Candidates among crystals of space group Cm that contain carbon for a wanted mean nearest-neighbour distance

Here is how I searched 11 crystals of space group Cm that contain carbon for a mean nearest-neighbour distance of 2.1325 Å, within 0.0200 Å. The runs used r2SCAN in GPAW, one candidate at a time. Here are the candidates with their known mean atomic masses:

| candidate | mean atomic mass (u) |
|---|---|
| Hf2Nb2Mo2C5 | 72 |
| Si3Ge7C2 | 51 |
| V2W2B3C | 64 |
| Ge7Pb3C2 | 96 |
| Ti4TaW3C4 | 81 |
| Si5Sn2C3 | 41 |
| GeC7 | 20 |
| Si5Ge4PbC2 | 55 |
| Ge3C5 | 35 |
| Si5Ge3PbC3 | 50 |
| Si4GeSn2C5 | 40 |

The choice follows a trend seen for crystals of space group Cm that contain carbon: where the mean atomic mass is higher, the mean nearest-neighbour distance is mostly larger too.

I started with Ge3C5, which gave 1.7777 Å.

The result was below the target. So I went to a higher mean atomic mass and chose Hf2Nb2Mo2C5 (72 u). That gave 2.1177 Å.

That matches 2.1325 Å within the tolerance. This is the one. It took two runs.